Locating the pressure at which TiO2 (C2/m) reaches the wanted lattice parameter c

At which pressure does the lattice parameter c of TiO2 (C2/m) come to 6.4449 Å, within 0.0050 Å? We answer this with Buckingham runs in LAMMPS. The only settings we can calculate are 0, 2, 4 and 6 GPa.

We begin with 0 GPa, which yields 6.4803 Å. So far the value is too high, and pressure usually shortens the lattice parameters. This points to 2 GPa as the next setting. It gives 6.4551 Å. The value moves toward the target but does not reach it, so we go further to 6 GPa: 6.4036 Å. The target lies between the results at 2 GPa and 6 GPa, so we run next at 4 GPa, between them. It gives 6.4302 Å. The search ends here without a setting that fits. Results for 2 GPa and 4 GPa lie on either side of 6.4449 Å, and neither is close enough. Of the two, 2 GPa is closest, giving 6.4551 Å. Interpolating linearly between them gives about 2.8 GPa.